The task is to find the biaxial strain in the (0001) plane at which AlGaInP3 (P3m1) has a density of 3.775 g/cm³, within 0.009 g/cm³. Calculations with PBE in ABINIT 10.8.3 provide the answer. Only the settings -3, -2, -1 and 0 % are available for runs.

At -3 %, the first calculation yields 3.886 g/cm³.

So far the result is too high. We know that stretching a crystal usually lowers its density. This tells us which side to search, and the next run uses -2 %, which gives 3.827 g/cm³.

A linear estimate from the last two runs points to about -1.1 %. You take the closest setting, -1 %, and get 3.769 g/cm³.

The value is within the tolerance, and the search ends after three runs.